Which of 12 crystals with the fluorite structure has a band gap of 3.1 eV, within 0.3 eV? The band gap was calculated for one candidate at a time with PBE in the unnamed code.

The table below gives, for each candidate, the shortest interatomic distance obtained in earlier calculations.

| candidate | shortest distance (Å) |
|---|---|
| SrF2 | 2.54 |
| CaF2 | 2.39 |
| ZrSe2 | 2.86 |
| MoS2 | 2.58 |
| HfSi2 | 2.71 |
| TaGe2 | 2.72 |
| CdF2 | 2.37 |
| ZrS2 | 2.71 |
| PbF2 | 2.60 |
| BeBr2 | 2.81 |
| TeO2 | 2.33 |
| ZrO2 | 2.21 |

Earlier results for crystals with the fluorite structure show that those with a larger shortest interatomic distance mostly have a smaller band gap. This tendency guides the choice of the next candidate.

Starting with MoS2, the result is 0.0 eV.

The next candidate is TeO2, selected for its smaller shortest interatomic distance of 2.33 Å, since the previous value was too low. Its result is 0.8 eV.

As the result falls short of the target, the search moves to a smaller shortest interatomic distance. The next candidate, ZrO2 (2.21 Å), yields 3.3 eV.

This crystal meets the target within the tolerance and is the one sought.